For ZnTe (P6_422), the biaxial strain in the (10-10) plane is sought that gives a mean nearest-neighbour distance of 2.6588 Å, with a tolerance of 0.0020 Å. All runs use r2SCAN in VASP. The protocol allows calculations at -3, -2, -1 and 0 % and at no intermediate or further settings.

At 0 % the first result is 2.6901 Å. The current result is too high. It is known that stretching a crystal usually moves its atoms apart, so the search moves to -1 %, where the value is 2.6739 Å.

On a linear estimate the target lies at about -1.9 %. Of the settings available, -2 % is nearest. It gives 2.6590 Å. The value is within the tolerance, which ends the search after three runs.

For reference, the complete set of runs is given below in the order of execution.

```
strain (%)  mean nearest-neighbour distance (Å)
0                                        2.6901
-1                                       2.6739
-2                                       2.6590
```